## Which biaxial strain in the (001) plane gives TaW6 (C2/m) the right density

At which biaxial strain in the (001) plane does TaW6 (C2/m) reach a density of 19.490 g/cm³, within 0.050 g/cm³? We answer that by running PBEsol calculations in VASP 6.6.1. We can only run it at -3.6, -2.4, -1.2 and 0 %, so those are the settings to pick from.

We start at 0 % and get 19.105 g/cm³. So far the result is too low. The physics helps here: stretching a crystal usually lowers its density. Following that, we pick -1.2 %, which comes out at 19.378 g/cm³.

We're getting closer, but we need to go further. At -3.6 % we get 19.901 g/cm³. The results at -3.6 % and -1.2 % straddle the target, so we go to -2.4 %, between the two, and get 19.646 g/cm³. At this point there's nothing left to try: -2.4 % and -1.2 % are neighbours, 19.490 g/cm³ lies between their results, and both are outside the tolerance. The nearer one is -1.2 %, giving 19.378 g/cm³. A linear estimate places the target at about -1.7 %.

Putting all of those runs in one place, in order, gives the following table.

```
strain (%),density (g/cm³)
0,19.105
-1.2,19.378
-3.6,19.901
-2.4,19.646
```